### Search among crystals of space group Pmmn that contain silicon by formation energy

Among 15 crystals of space group Pmmn that contain silicon, the aim is a formation energy of -0.427 eV/atom within 0.010 eV/atom. Candidates are calculated one after another with MACE-MPA-0 in MACE 0.3.16. The table below lists the volume per atom of each candidate, taken from earlier calculations.

```
candidate  volume per atom (Å³)
HfNbSi2                    16.6
BaLi2Si                    24.9
TiTaSiGe                   15.9
Nb2SiC                     14.0
Hf2SiC                     15.6
Pd4SiGe                    14.9
HfTaSi2                    16.6
SiGe2SnO8                  10.0
CoRuSi4                    14.0
HfNb3Si4                   16.3
CoNiSi4                    13.2
HfPd4Si                    15.8
CoSi                       11.1
Ti2SiC                     13.0
Zr2SiC                     16.0
```

For crystals of space group Pmmn that contain silicon, earlier results point to a trend: a larger volume per atom mostly comes with a higher formation energy. The choice of candidates follows it. For Hf2SiC, the first candidate, the result is -0.665 eV/atom. Since the result is too low, the next candidate has a larger volume per atom. HfNbSi2, with 16.6 Å³, gives -0.423 eV/atom. With this crystal found, the search is complete after two runs.